Here is how I searched 10 single layers that contain sulfur for an electron affinity of 5.58 eV, within 0.04 eV. The runs used r2SCAN in GPAW, one candidate at a time.

Here is the band gap of each candidate from earlier calculations.

```
candidate   band gap (eV)
Pt2SnS6              1.73
GeSnS4               1.27
Sc2Sn2S5             0.30
ZrHf3SeS7            1.43
In4Te2SeS            1.77
Hf3SnSe2S6           0.47
ZrSn2Se5S            0.74
Zr3Te2Se3S           0.32
Zr3TeSeS4            1.05
PtS2                 2.04
```

For single layers that contain sulfur, earlier results show a clear trend. A larger band gap usually means a smaller electron affinity. So I picked candidates with that in mind.

The first candidate was Hf3SnSe2S6. Its electron affinity came out at 6.02 eV. That is too high, so I picked a crystal with a larger band gap: Zr3TeSeS4, at 1.05 eV. It gave 5.12 eV. A straight line through the last two results puts the target at a band gap of about 0.75 eV. Of those left, ZrSn2Se5S comes nearest, at 0.74 eV. It gave 5.60 eV. This one fits, so I stopped here.